**The density of crystals that contain lithium: locating a target value**

Among 12 crystals that contain lithium, one is to be found whose density equals 12.238 g/cm³ within a tolerance of 0.200 g/cm³. The candidates are calculated one after another, with r2SCAN in VASP 6.6.1. For all candidates, the mean atomic mass is known in advance. The values are as follows.

| candidate | structure | mean atomic mass (u) |
|---|---|---|
| Li3BiO4 | I-42m | 37 |
| LiCd2Ge | F-43m | 76 |
| Li3N | ReO3 type | 9 |
| Li2TaNbO6 | Pmm2 | 38 |
| LiAgO | half-Heusler | 44 |
| NaLi3H4 | Pmmm | 6 |
| LiPt2Sn | P6_3/mmc | 129 |
| Li2MgGeSe4 | I-42m | 53 |
| LiTi2O4 | spinel | 24 |
| LiAgGeS3 | P2_1 | 47 |
| Li4Al3GaO8 | P1 | 19 |
| Li2BiSbS4 | P4/mmm | 59 |

For crystals that contain lithium, earlier results indicate that the density is mostly higher where the mean atomic mass is higher. This trend is used in choosing the next candidate.

1. Li3N is calculated first. The result is 1.001 g/cm³.
2. A value below the target calls for a crystal with a higher mean atomic mass. The choice falls on LiPt2Sn (129 u), which yields 12.143 g/cm³.

The crystal sought has thus been found, after two runs.